Exercise: search 9 crystals of space group C222 for a mean nearest-neighbour distance of 2.676 Å. The tolerance is 0.040 Å. We calculate one candidate at a time with r2SCAN+SOC in the unnamed code.

For all candidates, the mean atomic mass is known in advance. The values are as follows.

\begin{tabular}{lr}
\hline
candidate & mean atomic mass (u) \\
\hline
Al5InAs6 & 58.3 \\
Si2SnO6 & 30.1 \\
Ti2NbGe6 & 69.4 \\
TiSi2O6 & 22.2 \\
ZrSi2O6 & 27.0 \\
Ti2VGe6 & 64.7 \\
TiNb2Si6 & 44.7 \\
Zr2TaGe6 & 88.8 \\
Al5InP6 & 36.3 \\
\hline
\end{tabular}

For crystals of space group C222, earlier results link the mean atomic mass to the mean nearest-neighbour distance. A higher mean atomic mass mostly comes with a larger mean nearest-neighbour distance. The search follows this trend.

We start with TiSi2O6. The calculation gives 1.635 Å.

This is too low. So we choose a crystal with a higher mean atomic mass: Ti2VGe6, with 64.7 u. It gives 2.624 Å.

A straight line through the last two results puts the target at a mean atomic mass of about 66.9 u. Of the remaining crystals, Ti2NbGe6 comes nearest, with 69.4 u. It gives 2.662 Å.

The value matches the target within the tolerance. This crystal is the one sought, found after three runs.